## Adjusting the pressure to bring Si6Ge5C (P3m1) to a target mean nearest-neighbour distance

Aim: find the pressure at which Si6Ge5C (P3m1) has a mean nearest-neighbour distance of 2.2793 Å (tolerance 0.0020 Å). Method: PBE, run in GPAW. The available settings are 0, 2, 4 and 6 GPa. No runs are possible between or beyond them.

The first calculation, at 0 GPa, comes out at 2.2956 Å. 4 GPa next, because the value is too high and pressure usually brings the atoms closer together. Result: 2.2649 Å. Drawing a straight line through the last two points puts the target near 2.1 GPa. The closest setting on offer is 2 GPa. Result: 2.2795 Å. 2.2795 Å at 2 GPa meets the target of 2.2793 Å. Done in three runs.